The target is a band gap of 3.30 eV for LaAlO3 (cubic perovskite), with a tolerance of 0.01 eV. We vary the strain along [111] under uniaxial stress and calculate each setting with PBEsol in GPAW. We can run the calculation at -4.5, -3, -1.5 and 0 %, and at no other setting.

At 0 %, the first calculation gives 3.42 eV.

Because the first run already sat at the end of the range and came out too high, every remaining setting lies on one side of it. We therefore continued with −1.5 % and obtained 3.39 eV.

We need to go further in the same direction, and −4.5 % gives 3.19 eV.

Drawing a straight line through the last two results, we expect the target at about −2.9 %. The nearest setting we can use is −3 %, and it gives 3.30 eV.

The result lies within the tolerance, which completes the search after four runs.